For 15 crystals of four elements, the task is to find one whose mean nearest-neighbour distance equals 2.6213 Å within 0.0300 Å, by calculating the mean nearest-neighbour distance of single candidates in MACE 0.3.16 with MACE-MPA-0. The mean atomic mass is known for all candidates, as shown in the table.

```
candidate           mean atomic mass (u)
Ba3Hf2SnO9 (P-3m1)                 68.78
Ga2In2SbP3 (Cm)                    72.97
SrHf2PbO6 (Pmm2)                   74.78
ScAl2Ga5O12 (R3)                   31.98
Sr3ZrHf2O9 (Cmmm)                  57.00
Fe2Ni2PdPt3 (Pmmm)                115.09
Cd2Hg2SeS3 (P3m1)                 100.14
NaCNO (R3m)                        16.25
Na2YAgBr6 (Fm-3m)                  72.22
Al2Ga2AsN3 (R3m)                   38.79
Ba2NbBiO6 (Amm2)                   67.25
Sr2ScNbO6 (Pmm2)                   40.91
Mn3Zn2Cr3C2 (P4mm)                 47.56
KNb2BiO6 (I-42m)                   52.99
Hf2Ti2CN3 (Pmm2)                   63.34
```

The choice of candidates is guided by earlier results for crystals of four elements, in which a higher mean atomic mass mostly goes with a larger mean nearest-neighbour distance. Starting with Sr2ScNbO6, a value of 2.1183 Å was obtained. To bring the value up, the next pick had a higher mean atomic mass. It was SrHf2PbO6, whose mean atomic mass was 74.78 u, and the result was 2.1676 Å. Being below the target, the result points to a higher mean atomic mass. For Cd2Hg2SeS3 (mean atomic mass 100.14 u), the calculation gave 2.6035 Å. This crystal reproduces 2.6213 Å within the tolerance and is therefore the one that was looked for.